We look for the crystal among 13 crystals that contain antimony whose maximum zone-centre phonon frequency without LO shift is 343.34 cm⁻¹, within 30.00 cm⁻¹, and calculate the maximum zone-centre phonon frequency without LO shift of one candidate at a time with LDA in SIESTA 5.4.2.

Earlier calculations give the mean nearest-neighbour distance of each candidate, as the table below lists.

```
candidate       structure  mean nearest-neighbour distance (Å)
Pb3Sb                  Pm                               3.2399
ScNiSb       half-Heusler                               2.5918
BSbO4            I4_1/amd                               1.5757
Al2SbAs             P-4m2                               2.5230
Sb2TeSe2              R3m                               2.9108
Mg3SbH3             Pm-3m                               2.5905
GaBSb2               C2/m                               2.5960
Al2SbP                R3m                               2.4385
BiSbTe2S              R3m                               2.9285
Ga4Sb3P             P-43m                               2.4912
Mg3Sb2              P-3m1                               2.8607
B2SbN               P-6m2                               1.9181
Zr4CoIr3Sb4         P-43m                               2.6464
```

The choice follows a trend from earlier results for crystals that contain antimony: those with a larger mean nearest-neighbour distance mostly have a lower maximum zone-centre phonon frequency without LO shift. A calculation for Pb3Sb, the first candidate, yields 90.31 cm⁻¹. The value lies below the target, and Mg3Sb2, with a smaller mean nearest-neighbour distance of 2.8607 Å, comes next. The calculation yields 250.53 cm⁻¹. From the last two results, a linear estimate places the target at a mean nearest-neighbour distance of about 2.6410 Å. We choose Zr4CoIr3Sb4, whose mean nearest-neighbour distance of 2.6464 Å is nearest, and obtain 252.60 cm⁻¹. The result falls short of the target. We turn to a crystal with a smaller mean nearest-neighbour distance, Al2SbAs with 2.5230 Å, and obtain 364.15 cm⁻¹. This crystal is the one the search looks for, so the search ends.